**CdSbS2Cl (Pnma): finding the share of Cd replaced by Hg that gives the wanted formation energy**

Which share of Cd replaced by Hg brings the formation energy of CdSbS2Cl (Pnma) to -0.5416 eV/atom, give or take 0.0100 eV/atom? The calculations below, done with PBE in GPAW 26.7.0, settle it. Keep in mind that calculations could only be done for 0, 25, 50, 75 and 100 %.

At 75 %, the first calculation comes out at -0.4334 eV/atom.

To see which way to go from a value that is too high, a second run at 50 % is needed. It gives -0.4909 eV/atom.

Based on a straight line through the previous two runs, about 28 % should do it. Running at 25 %, the nearest option, gives -0.5452 eV/atom.

With that, the target is met within tolerance and no further runs are needed.